### Tuning the maximum zone-centre phonon frequency without LO shift of NbS (NiAs type) by varying the biaxial strain in the (0001) plane

Here it is shown how the biaxial strain in the (0001) plane can be found at which the maximum zone-centre phonon frequency without LO shift of NbS (NiAs type) equals 374 cm⁻¹ to within 1 cm⁻¹. Each run is a calculation with r2SCAN in VASP. It should be kept in mind that runs are possible at 0, +1, +2 and +3 % and at no other settings.

The first run is made at 0 %, and a value of 379 cm⁻¹ is obtained. The first run was made at an end of the range, and the value obtained was too high. Only the settings on one side therefore remain, so +2 % is tried next. It gives 368 cm⁻¹. The next setting is found with a straight line through the last two runs, which meets the target at about +0.9 %. At +1 %, the nearest setting available, a value of 374 cm⁻¹ is obtained. The result is close enough to the target, 374 cm⁻¹, and no further runs are needed. In total, three runs were made.